We look for the shear strain between [1-100] and [11-20] that gives SiC (P6_3mc) a minimum direct gap of 3.115 eV, within 0.010 eV. Each run is a PBEsol calculation in VASP. Runs were possible at a fixed set of settings only. These were 0, +1.5, +3 and +4.5 %.

We start at 0 %. The result is 3.234 eV. The first run sat at one end of the range of settings, and its value was too high. That leaves only settings on one side. The next run uses +1.5 %. It gives 3.175 eV. Draw a straight line through the last two points. It reaches the target near +3.0 %. At +3 %, the nearest option, the result is 3.109 eV. This is close enough to the target of 3.115 eV. The search stops after three runs.